# Selecting a crystal by its band gap from among crystals that contain antimony

Which of 13 crystals that contain antimony has a band gap of 1.921 eV, within 0.090 eV? The band gap is calculated for one candidate at a time, with HSE06 in VASP. The crystal structures had been relaxed with r2SCAN before these calculations.

For all candidates, the mean atomic mass is known in advance:

```
candidate	structure	mean atomic mass (u)
Al6SbAs5	P3m1	54.9
Ca2AuSb	Heusler	99.7
Al4SbAs2N	Pmm2	49.2
ZnInSbTe	R3m	107.4
Li2SbAsO6	R3	30.7
Ge2Sb2Te5	Cm	114.1
Al3B2Sb3As2	R3m	61.8
NaSrSb	half-Heusler	77.5
In7Sb2P5	R3m	85.9
Al2GaSb2P	Cm	66.4
In2BiSb	P-4m2	140.1
Ga3SbP2	P3m1	65.5
Sb2O5	P2_1/c	46.2
```

Among crystals that contain antimony, a higher mean atomic mass has mostly been found together with a smaller band gap in earlier results. The search makes use of this.

For Al3B2Sb3As2, taken first, the result is 0.000 eV. Since the value lies below the target, Li2SbAsO6 follows, with its lower mean atomic mass of 30.7 u. It yields 5.158 eV. The last two results indicate, by a linear estimate, a mean atomic mass of roughly 50.2 u. Among those left, Al4SbAs2N with 49.2 u is nearest, and its result is 0.376 eV. A linear estimate from the last two results suggests a mean atomic mass of about 43.2 u. The closest remaining candidate is Sb2O5, at 46.2 u, which yields 1.903 eV. Since this is within the tolerance, this crystal is the one that was looked for.